## Search over strain along [110] under uniaxial stress for a target uniaxial stress in CaO (rock salt)

At which strain along [110] under uniaxial stress does the uniaxial stress of CaO (rock salt) reach -5.0 GPa, within 0.5 GPa? Calculations with r2SCAN in the unnamed code answer this. At settings other than -2.4, -1.2, +1.2 and +2.4 %, no runs can be done.

First run: -1.2 %, giving -2.4 GPa. It is known that more stretching needs more tensile stress. With the current value too high, that points to -2.4 %, and the run there gives -5.0 GPa. This falls within the tolerance, so the search for -5.0 GPa ends with two runs.